### Finding the biaxial strain in the (0001) plane that gives GaIn3Se2S2 (R3m) a target volume per atom

The question is which biaxial strain in the (0001) plane gives GaIn3Se2S2 (R3m) a volume per atom of 27.43 Å³, within 0.04 Å³. Runs at several settings with rev-vdW-DF2 in VASP 6.6.1 answer it. For reference, the available settings are 0, +0.8, +1.6 and +2.4 %, and no others.

We begin at 0 %, which gives 26.88 Å³. A value that is too low calls for a change of setting, and stretching a crystal usually gives it more volume. The next choice is +0.8 %, with a result of 27.16 Å³. A linear estimate based on the two most recent runs points to about +1.57 %. Running at the nearest setting, +1.6 %, gives 27.41 Å³. The result meets the target within the tolerance, which ends the search after three runs.